The search ran over 10 crystals of four elements, looking for a minimum direct gap of 5.0 eV within 0.1 eV. Candidates were calculated one after another with r2SCAN+D3(BJ) in the unnamed code. We did not relax the structures in these runs. That had been done beforehand with r2SCAN. The mean atomic mass of every candidate was already known and was listed as follows.

| candidate | mean atomic mass (u) |
|---|---|
| NbAl2SbO8 (Cm) | 33.05 |
| Zn2Cd3Se2S3 (R3m) | 72.21 |
| Sr2HfSiO6 (Fm-3m) | 47.78 |
| LaMg2TaO6 (C2/m) | 46.45 |
| MgSc2GeO6 (P2_1/c) | 28.28 |
| MgZn2Cd2Te5 (R3m) | 101.79 |
| La3Si2N3O4 (I-4m2) | 48.24 |
| ZnCdSeS (R3m) | 72.21 |
| ZrHfGe2O8 (C2/m) | 45.25 |
| YSc5In2N8 (R3m) | 40.96 |

The choice was guided by earlier results for crystals of four elements, where those with a higher mean atomic mass mostly had a smaller minimum direct gap. We started with ZnCdSeS, which gave 1.1 eV. It was too low, so we went for a crystal with a lower mean atomic mass. That was MgSc2GeO6, at 28.28 u, and it came out at 5.1 eV. So this crystal was the one, and the search ended.